The question here was which of the 13 crystals that contain tin reaches a Young's modulus of 95.5 GPa to within 6.0 GPa. I used PET-OMat-S in UPET and calculated the candidates one after the other.

The following table shows the volume per atom of the candidates, as known from earlier calculations.

```
candidate           volume per atom (Å³)
TaSi2SnC2 (P3m1)                   14.43
BaSnS2 (R-3m)                      29.50
Nb3Ir3Si2GeSn (Pm)                 17.60
Si2Ge3Sn (P3m1)                    24.43
SiSn3Pb2 (Cm)                      35.62
Cr6GeSn (P-6m2)                    13.27
Co2CuAgSn4 (P2/m)                  19.22
Na2LiSn (P6_3/mmc)                 27.32
Nb2SnC (P6_3/mmc)                  16.08
Si21GeSn2 (Cm)                     21.63
YMgAuSn (F-43m)                    22.92
FeCuSn2O6 (R3)                     11.95
SnPbSe2 (P4/mmm)                   28.98
```

Since earlier results for crystals that contain tin show that a larger volume per atom mostly means a lower Young's modulus, I used the volume per atom to decide where to look next.

1. I began the search with BaSnS2 and obtained 61.0 GPa.
2. This was too low, so I chose a crystal with a smaller volume per atom next: Si2Ge3Sn, whose volume per atom is 24.43 Å³. It gave 94.6 GPa.

That meets the target of 95.5 GPa within the tolerance, so this is the crystal I wanted, found after two runs.